Calculations with PBE in VASP are used to find which of 13 crystals that contain platinum reaches a volume per atom of 15.2 Å³, within 0.3 Å³. We go through the candidates one by one.

The mean atomic mass is already known for every candidate. It is listed below.

```
candidate	mean atomic mass (u)
LiPtClO6 (P312)	37.05
PtSi (P4/nmm)	111.58
Al4NiCu2Pt (Pmmm)	61.10
TiZn2Pt (Heusler)	93.43
Li2Cd4AuPt (R3m)	106.95
Ta4Al8Cu3Pt (Immm)	82.84
Ti2NiPt3Si2 (Pm)	99.48
In3Pt2 (P-3m1)	146.92
NiPtGe2 (Pmc2_1)	99.76
PtSi (CsCl type)	111.58
Fe2Ni9Pt (P4/mmm)	69.58
Ni3PtSn4 (R3m)	105.75
Al4NiPt2Ru (Pmmm)	82.23
```

For crystals that contain platinum, earlier results suggest a pattern. Where the mean atomic mass is higher, the volume per atom is mostly larger as well. We let this guide the search. The search opens with Li2Cd4AuPt, whose volume per atom turns out to be 18.4 Å³. We are above the target, so the next crystal should have a lower mean atomic mass. Fe2Ni9Pt fits, with 69.58 u, and gives 11.5 Å³. Following the straight line through the last two results leads to a mean atomic mass near 89.62 u. The best match left is TiZn2Pt, at 93.43 u. Its value is 14.7 Å³. Drawing a straight line through the last two results, we expect the target near a mean atomic mass of 97.16 u. The closest remaining candidate is Ti2NiPt3Si2 at 99.48 u, and it gives 14.9 Å³. The result lies within the tolerance, so we have found the crystal we wanted after four runs.